Goal: a minimum direct gap of 3.103 eV for ScTaO4 (Cmc2_1), within 0.020 eV, by tuning the strain along [010] under uniaxial stress. Calculations: PBEsol in GPAW 26.7.0. My runs have to be done at one of -1.5, 0, +1.5 and +3 %.

At 0 % the result is 3.373 eV. Above target. One run is not enough to choose a direction, so next is +1.5 %, giving 3.211 eV. A straight line through the last two runs reaches the target at about +2.5 %. The nearest setting available is +3 %, which gives 3.112 eV. That matches 3.103 eV within tolerance. Done.